**Adjustment of pressure to obtain a prescribed density for Mn2AlB2 (Cmmm)**

The target is a density of 5.965 g/cm³ for Mn2AlB2 (Cmmm), with an accepted deviation of 0.010 g/cm³. The required pressure is found from a series of MACE-MPA-0 calculations in MACE 0.3.16. Runs are possible at the following settings only: 0, 2.5, 5 and 7.5 GPa.

The search is started at 0 GPa, where 5.822 g/cm³ is found.

So far the result is too low. It is known that pressure raises the density. The search is therefore moved to 2.5 GPa, and 5.882 g/cm³ is obtained.

A linear estimate places the target at about 6.0 GPa. Since 5 GPa is the nearest setting available, the next run is made there, with a result of 5.941 g/cm³.

Since the last change brought the value closer but not yet to the target, a run at 7.5 GPa, beyond the previous setting, is carried out and yields 5.997 g/cm³.

The search is closed without a setting that meets the tolerance. For 5 GPa and 7.5 GPa, neighbouring settings, the results enclose the target of 5.965 g/cm³, but both miss it by more than allowed. 5 GPa gives the closer result, 5.941 g/cm³. From a linear fit through the two results, about 6.1 GPa is estimated for the target.